# Screening crystals that contain platinum by volume per atom

The target is a volume per atom of 13.95 Å³ with a tolerance of 0.30 Å³, among 11 crystals that contain platinum. Calculations use PBE in GPAW 26.7.0, one candidate at a time.

Known values of mean atomic mass for all candidates:

```
candidate              mean atomic mass (u)
PdPt2Te3 (Cmc2_1)                     146.6
MnPtSi (half-Heusler)                  92.7
NiPtRu3Si5 (P4mm)                      69.7
MnPtSb (half-Heusler)                 123.9
Pd2Pt4Si3 (Amm2)                      119.7
Al3NiPtRu (P4mm)                       72.6
Pt6Si2Ge (P-62m)                      144.4
PdPt (P4/mmm)                         150.8
Co2Ni2PtSi3 (Pm)                       64.3
NiPtSiGe (P4mm)                        88.6
TiAlCoPt (P4mm)                        82.2
```

Earlier calculations on crystals that contain platinum show mean atomic masses and volumes per atom rising mostly together: a higher mean atomic mass tends to come with a larger volume per atom. The search relies on this.

We begin with Co2Ni2PtSi3. Its volume per atom comes out as 12.48 Å³.

To raise the value, the next choice has a higher mean atomic mass: TiAlCoPt, with 82.2 u, giving 14.05 Å³.

This crystal is the one that was looked for, so the search ends after two runs.